One candidate at a time, the bulk modulus of 12 crystals that contain gallium is calculated with PET-MAD-S 1.6 in UPET until one comes to 46.3 GPa, within 4.0 GPa.

Previously calculated mean nearest-neighbour distance for each candidate:

```
candidate             mean nearest-neighbour distance (Å)
AlGaInP3 (Cm)                                      2.3903
AlGaInSb3 (Cm)                                     2.6867
AlGaBP3 (P3m1)                                     2.1676
Al3Ga2InP5N (Cm)                                   2.2299
Al5GaN6 (P31m)                                     1.8930
GaIn4As3N2 (R3m)                                   2.2915
GaIn2N3 (P3m1)                                     2.0480
Al3GaIn4Sb4As4 (R3m)                               2.5542
GaCuTeSe (P3m1)                                    2.4476
AlGaIn2S6 (R3)                                     2.4198
AlGaInSb3 (P3m1)                                   2.6936
Ga5AsPN3 (Cm)                                      2.0495
```

In earlier results for crystals that contain gallium, the bulk modulus is mostly lower when the mean nearest-neighbour distance is larger. This is used to choose the next candidate.

The search starts with AlGaIn2S6, which gives 84.3 GPa.

Since the value is above the target, a candidate with a larger mean nearest-neighbour distance follows: AlGaInSb3 (Cm), at 2.6867 Å. Result: 46.5 GPa.

It matches the target of 46.3 GPa. Search complete after two runs.